**Search among crystals that contain palladium for a given density of states near the Fermi level**

One candidate at a time, the density of states near the Fermi level of 9 crystals that contain palladium is calculated with PBEsol in VASP until one lies within 0.020 states/eV per atom of 0.380 states/eV per atom.

From earlier calculations, the volumes per atom of the candidates are as follows.

```
candidate          volume per atom (Å³)
NaPd3 (I4/mmm)                   15.342
FePd3 (C2/m)                     13.979
Pd4GePb (P-6m2)                  16.109
In8CdPd (C222)                   24.527
CuPd2Sn (Heusler)                15.125
BaPd2As2 (I4/mmm)                20.780
Co2NiPd3Si3 (Pm)                 12.415
Co3Pd3Si2 (Pmmm)                 12.171
AlIn5Pd3 (P3m1)                  20.708
```

Among crystals that contain palladium, a larger volume per atom has mostly gone with a lower density of states near the Fermi level in earlier results. The choice of candidates follows this trend. For Co2NiPd3Si3, the first candidate, the density of states near the Fermi level comes out as 0.678 states/eV per atom. Since the result is above the target, the next candidate has a larger volume per atom. The choice is Pd4GePb (16.109 Å³), which gives 0.521 states/eV per atom. Drawing a straight line through the two latest results gives a volume per atom of about 19.427 Å³. Among the remaining crystals, AlIn5Pd3 (20.708 Å³) is nearest, with a result of 0.364 states/eV per atom. Its value matches the target of 0.380 states/eV per atom within the tolerance, so the search ends here.